There are 12 crystals with the rock-salt structure to choose from, and the goal is a maximum zone-centre phonon frequency without LO shift of 168.41 cm⁻¹ within 5.00 cm⁻¹. Candidates are calculated in turn with r2SCAN in VASP.

The table lists the bulk modulus for each candidate, as obtained in earlier calculations.

| candidate | bulk modulus (GPa) |
|---|---|
| MgSe | 67 |
| CdSe | 70 |
| SiSn | 73 |
| ThN | 187 |
| AlP | 110 |
| BaS | 44 |
| LaAs | 70 |
| YTe | 67 |
| YSe | 85 |
| InSb | 55 |
| KBr | 16 |
| NaI | 15 |

The choice follows a trend seen in earlier results for crystals with the rock-salt structure: those with a higher bulk modulus mostly have a higher maximum zone-centre phonon frequency without LO shift as well. Starting with SiSn, the calculated maximum zone-centre phonon frequency without LO shift is 185.69 cm⁻¹. Too high. The next candidate is YTe, whose bulk modulus is lower at 67 GPa, and it gives 169.48 cm⁻¹. That is within the tolerance, so this crystal is the one being looked for.